For ZnAlAuO4 (R3m) we seek the pressure that brings its volume per atom to 11.069 Å³, allowing a tolerance of 0.040 Å³. The calculations are run with LDA in SIESTA. The settings at which a run can be made are 0, 4, 8 and 16 GPa, and none besides.

The first run, at 8 GPa, gives 10.645 Å³.

It is known that pressure lowers the volume per atom. With the present result too low, that points us towards 0 GPa, and the calculation there gives 11.047 Å³. The run at 0 GPa, giving 11.047 Å³, satisfies the condition, and the search ends after two runs.